**Matching a given ionisation energy among films with (11-20) faces**

The ionisation energy of 14 films with (11-20) faces is calculated one candidate at a time, with PBEsol in VASP, until one comes within 0.09 eV of 4.64 eV.

Values of band gap from earlier calculations are available for all candidates and are given below.

```
candidate          crystal structure    film  band gap (eV)
Sr2PH(11-20)                    P3m1   4.4 Å            1.5
InTlS2(11-20)                   R-3m   3.8 Å            1.7
AlInSbAs(11-20)                 P3m1  17.3 Å            0.6
NaLuS2(11-20)                   R-3m   7.7 Å            2.5
CdSnTeSe(11-20)                  R3m   6.4 Å            1.3
Ga5As4P(11-20)                   R3m   6.0 Å            0.2
CaGaAgSb2(11-20)                P3m1   4.5 Å            1.0
MgHg2SeS2(11-20)                P3m1   6.3 Å            1.4
Mg2Zn2SeS3(11-20)               P3m1   3.9 Å            2.9
Y2Ni2BiSb(11-20)                 R3m   4.5 Å            0.3
ZnSiSb2(11-20)                   R3m   4.3 Å            0.7
Al2B3As5(11-20)                  R3m   7.2 Å            0.5
Cd2AsCl(11-20)                   R3m   4.4 Å            1.9
GaSb(11-20)                 wurtzite  10.8 Å            0.8
```

In selecting candidates, use was made of the observation that films with (11-20) faces with a larger band gap mostly have a higher ionisation energy, according to earlier results.

Cd2AsCl(11-20) is calculated first and gives 5.59 eV. To lower the result, a candidate with a smaller band gap is selected: GaSb(11-20) (0.8 eV), giving 4.70 eV. As the result lies within the tolerance, the search ended with this crystal.